## Screening crystals that contain nitrogen by formation energy

Among 11 crystals that contain nitrogen, which one has a formation energy of 0.299 eV/atom (within 0.060 eV/atom)? We compute candidates singly with rev-vdW-DF2 in Quantum ESPRESSO. For each candidate, the table gives the volume per atom known from earlier calculations.

| candidate | structure | volume per atom (Å³) |
|---|---|---|
| Ge2NCl | Pmn2_1 | 17.804 |
| Al2B2AsN3 | Pmm2 | 12.192 |
| ScB2N3 | R-3c | 10.015 |
| BN | zinc blende | 5.932 |
| AgBiNCl | R3m | 19.605 |
| Al2B2AsN3 | P-6m2 | 15.846 |
| B6PN5 | P-62m | 10.050 |
| Ga2PN | P-3m1 | 13.354 |
| B2AsN | Pmm2 | 13.706 |
| Al3B5N8 | Pm | 10.728 |
| P4IN | P3m1 | 20.197 |

To choose candidates, we use a trend from earlier results: among crystals that contain nitrogen, a larger volume per atom mostly comes with a higher formation energy.

1. The first candidate is Al2B2AsN3 (Pmm2), and its formation energy comes out as −0.082 eV/atom.
2. That is too low, so we take a crystal with a larger volume per atom: Ga2PN, with 13.354 Å³. It gives 0.265 eV/atom.

That matches the target 0.299 eV/atom within the tolerance, and the search stops at this crystal after two runs.